# Finding a crystal with a set maximum zone-centre phonon frequency without LO shift among crystals that contain platinum

Out of 11 crystals that contain platinum, we want the one with a maximum zone-centre phonon frequency without LO shift of 343 cm⁻¹ within 7 cm⁻¹. The maximum zone-centre phonon frequency without LO shift comes from PET-MAD-S 1.6 calculations in UPET, done candidate by candidate.

The candidates and their known mean atomic mass are listed in the table below.

| candidate | mean atomic mass (u) |
|---|---|
| PtGe4 (Ccce) | 97.1 |
| BaPtSi3 (I4mm) | 83.3 |
| PtRh (R-3m) | 149.0 |
| HfPtGe2 (Pmn2_1) | 129.7 |
| SrPtSb (P-6m2) | 134.8 |
| Ga3Pt2Sn (R3m) | 119.7 |
| K2PtSi2 (P-3m1) | 65.9 |
| PtSb (NiAs type) | 158.4 |
| LiAlPtSn (F-43m) | 86.9 |
| Zr4PdPt3Ge4 (P-43m) | 112.3 |
| PtGe4Te3Se2 (Cm) | 102.6 |

A useful guide for crystals that contain platinum: in earlier results, a higher mean atomic mass mostly came with a lower maximum zone-centre phonon frequency without LO shift. We choose candidates with this in mind.

We start with PtSb, which gives 169 cm⁻¹. Below target, so we go to Ga3Pt2Sn, whose mean atomic mass is lower at 119.7 u. Result: 178 cm⁻¹. To bring the value up we choose a lower mean atomic mass: LiAlPtSn has 86.9 u and gives 348 cm⁻¹. LiAlPtSn meets the target with 348 cm⁻¹, after three runs.